For WSi2 (I4/mmm), find the thickness of a film with (101) faces at which the density of states near the Fermi level comes to 0.378 states/eV per atom within 0.010 states/eV per atom. Each run is a calculation with LDA in FLEUR. All structures come from an earlier relaxation with PBE, a different method. Runs can be done only at 6, 9, 12 and 14.9 Å.

The first run, at 12 Å, gives 0.440 states/eV per atom.

One run cannot tell which way lowers the value, so the next is at 9 Å. It gives 0.456 states/eV per atom.

The last step went the wrong way, so the next run is at 14.9 Å, on the other side. It gives 0.383 states/eV per atom.

The search therefore ends here, after three runs, with a result close enough to 0.378 states/eV per atom.